### Finding the biaxial strain in the (001) plane at which ZrAl3 (I4/mmm) reaches a target mean nearest-neighbour distance

Which biaxial strain in the (001) plane gives ZrAl3 (I4/mmm) a mean nearest-neighbour distance of 2.89 Å, within 0.01 Å? Runs with r2SCAN in VASP are carried out until this is settled. Calculations can be carried out only at the following settings: 0, +1.5, +3 and +4.5 %.

The first run, at 0 %, gives 2.83 Å.

It is known that stretching a crystal usually moves its atoms apart. With the present value too low, the search therefore continues with +3 %, and the result is 2.89 Å. Since this is within the tolerance, the search is complete.